We seek the biaxial strain in the (110) plane at which the in-plane stress of SiO2 (I-4) reaches 0.705 GPa within 0.090 GPa, using calculations with PBE in VASP 6.6.1. Calculations are available only at -1.5, -0.75, +0.75 and +1.5 %.

The first run, at −0.75 %, gives −0.491 GPa. The result is too low. It is known that more stretching needs more tensile stress, which points to +1.5 %. The run at +1.5 % gives 0.901 GPa.

The results at −0.75 % and +1.5 % bracket the target. A run at +0.75 %, between the two, gives 0.451 GPa. No setting meets the tolerance. The target 0.705 GPa lies between the results for the neighbouring settings +0.75 % and +1.5 %, and neither is close enough. The closest is +1.5 %, with 0.901 GPa. Linear interpolation reaches the target at about +1.17 %.

The following table collects all runs from the preceding description, in the order in which they were made.

<table>
<tr><th>strain (%)</th><th>in-plane stress (GPa)</th></tr>
<tr><td>−0.75</td><td>−0.491</td></tr>
<tr><td>1.5</td><td>0.901</td></tr>
<tr><td>0.75</td><td>0.451</td></tr>
</table>